## Finding the strain along a shortest lattice vector under uniaxial stress that gives AlSe (single layer) the wanted mean nearest-neighbour distance

Goal: find the strain along a shortest lattice vector under uniaxial stress at which AlSe (single layer) has a mean nearest-neighbour distance of 2.4471 Å, give or take 0.0007 Å. Method: r2SCAN in VASP 6.6.1. The runs are limited to the following settings: -0.75, 0, +0.75 and +1.5 %.

First run at +1.5 %: 2.4615 Å. Stretching a crystal usually moves its atoms apart. Given that the value is too high, 0 % is the sensible next setting, and it gives 2.4519 Å.

Drawing a straight line through the last two results puts the target near −0.75 %. I ran the nearest setting, −0.75 %, and got 2.4472 Å. With 2.4472 Å at −0.75 %, the target is met. The search took three runs in all.